The aim is to find the biaxial strain in the (010) plane at which the volume per atom of La2TaSbO8 (Cm) reaches 13.705 Å³, within 0.030 Å³. Calculations with PBEsol in the unnamed code are used. The available settings are limited to -1, 0, +1 and +2 %.

We start at 0 % and obtain 13.508 Å³.

Because stretching a crystal usually gives it more volume, a value that is too low points to the next setting, +1 %. It gives 13.711 Å³.

The result meets the target of 13.705 Å³ within tolerance, so the search stops here, after two runs.

An interpolation between runs gives about +0.97 % for exactly 13.705 Å³.